The target is a band gap of 0.724 eV for Sc2InN3 (C2/m), with a tolerance of 0.007 eV. Runs with RPBE in SIESTA are made at different values of the shear strain between [010] and [100] until it is met. Before these calculations, all structures had been relaxed with PBEsol. Runs can be carried out at 0, +1.5, +3 and +4.5 %, and at no other setting.

The initial run is made at +1.5 % and gives 0.831 eV. The target lies below this value. A second run at +3 % is needed to see which way the value moves. It returns 0.779 eV. Drawing a straight line through the two latest points places the target near +4.6 %. The run is made at +4.5 %, the nearest available setting, and gives 0.724 eV. This result is within the tolerance. No further run is needed.